**Selecting from crystals that contain aluminium by density**

Among 12 crystals that contain aluminium, one with a density of 3.0 g/cm³, within 0.1 g/cm³, is sought. Candidates are calculated one at a time with r2SCAN in VASP 6.6.1. Known for all candidates is the mean atomic mass, listed here:

| candidate | mean atomic mass (u) |
|---|---|
| Al8Sb4As3P (C2) | 59.91 |
| AlB2As3 (P3m1) | 45.56 |
| Al2In2BiAs3 (Pm) | 89.67 |
| Al2GaInSb4 (R3m) | 90.69 |
| CaAl2Si2 (P-3m1) | 30.04 |
| TiAlO3 (R3c) | 24.57 |
| Al5Ni4 (I4/mmm) | 41.08 |
| AlCuRu (Imma) | 63.87 |
| Al2AsP (Pmn2_1) | 39.96 |
| AlInSbP (R3m) | 73.63 |
| ScAl2InO6 (P-3m1) | 30.97 |
| NaAlGe (P4/nmm) | 40.87 |

Among crystals that contain aluminium, a higher mean atomic mass mostly goes with a higher density, according to earlier results. The choice of candidate follows this. First up is CaAl2Si2, with a result of 2.4 g/cm³. That is too low, so a crystal with a higher mean atomic mass comes next: Al2AsP, with 39.96 u. It gives 3.1 g/cm³. It is therefore the crystal that was sought, and no further candidates need checking.